Search for a wanted band gap among crystals that contain boron

Among 13 crystals that contain boron, the task is to find one with a band gap of 4.42 eV, within 0.10 eV. The band gap is calculated with PBEsol in SIESTA 5.4.2, one candidate at a time. The structures used here come from an earlier relaxation with r2SCAN.

For each candidate, the mean atomic mass is already known and is given in the following table.

| candidate | mean atomic mass (u) |
|---|---|
| Na3Ta2NbB2O12 (Amm2) | 37 |
| WB2 (P6_3/mmc) | 68 |
| LaB2C2 (P4/mbm) | 37 |
| B3AsO6 (C2) | 20 |
| MoB2 (P6_3/mmc) | 39 |
| Re3B (Cmcm) | 142 |
| Sc3Al3Ga5BN12 (P31m) | 31 |
| Nb6BC3 (Amm2) | 60 |
| GaB3P4 (Cm) | 28 |
| K3Ta2NbB2O12 (Amm2) | 39 |
| Ca2HgB2O6 (R-3m) | 36 |
| Hf5B4N (R-3m) | 95 |
| Sc2In2BN5 (R3m) | 40 |

Since earlier results for crystals that contain boron mostly pair a higher mean atomic mass with a smaller band gap, the mean atomic mass of each candidate serves as a guide to its band gap. Starting with Sc3Al3Ga5BN12, the calculated band gap is 2.39 eV. Since the value is too low, the next choice is B3AsO6, with a lower mean atomic mass of 20 u. The result is 4.48 eV. This is the crystal the search was looking for.